### Screening crystals that contain sulfur for a target mean nearest-neighbour distance

This section follows a search through 12 crystals that contain sulfur for a mean nearest-neighbour distance of 2.562 Å, with a tolerance of 0.010 Å, where each candidate was calculated in turn with r2SCAN+D3(BJ) in GPAW 26.7.0. The candidates are listed below together with their mean atomic mass, known in advance.

| candidate | mean atomic mass (u) |
|---|---|
| Ga2SeS (P-3m1) | 62.6 |
| PtSnTe2S2 (P2/m) | 105.5 |
| TaMoTe2S2 (P3m1) | 99.4 |
| BiSCl (Pnma) | 92.2 |
| BeS (zinc blende) | 20.5 |
| SnS2 (P6_3mc) | 60.9 |
| Pt5Te3Se6S (P3m1) | 124.3 |
| ZrHf2S6 (P-3m1) | 71.2 |
| TiMoS4 (R3m) | 45.3 |
| GeS2 (Ibam) | 45.6 |
| Re2TeSeS2 (P3m1) | 107.2 |
| WS2 (P6_3/mmc) | 82.7 |

The choice of candidates was guided by a trend seen earlier for crystals that contain sulfur: where the mean atomic mass is higher, the mean nearest-neighbour distance is mostly larger as well.

The first candidate is TaMoTe2S2, whose mean nearest-neighbour distance comes out as 2.547 Å. The value is too low, which points to a crystal with a higher mean atomic mass, and PtSnTe2S2, whose mean atomic mass is 105.5 u, yields 2.531 Å. Contrary to the rule of thumb, PtSnTe2S2 takes the value further from the target, which shows that the mean atomic mass does not decide everything, and the search continues. Since the result lies below the target, the next candidate has a higher mean atomic mass. It is Re2TeSeS2, at 107.2 u, and it gives 2.454 Å. The result for Re2TeSeS2 moved away from the target, against the rule of thumb, so the mean atomic mass is evidently not all that counts. The search goes on. To raise the value, the search moves to a higher mean atomic mass and takes Pt5Te3Se6S (124.3 u), which gives 2.555 Å. This is the crystal that was sought, and the search ends here.